Using r2SCAN in the unnamed plane-wave code, we calculate the band gap of one candidate after another from 10 crystals of space group Cmmm until one comes within 0.10 eV of 9.06 eV.

The table below gives the mean atomic mass of each candidate, which is known in advance.

```
candidate  mean atomic mass (u)
TiSi3O8                    21.7
Ti3SiO8                    25.0
C                          12.0
V2O5                       26.0
Ba                        137.3
Ta2O5                      63.1
H                           1.0
Ge                         72.6
MgW                       104.1
Al3Ni5                     46.8
```

Earlier results for crystals of space group Cmmm show that those with a higher mean atomic mass mostly have a smaller band gap. This guides the choice of the next candidate.

1. First, Al3Ni5 is calculated, giving 0.00 eV.
2. Since the value falls short of the target, the next candidate should have a lower mean atomic mass. This is H, at 1.0 u, which yields 9.08 eV.

This crystal is therefore the one we were looking for, and no further candidates need checking.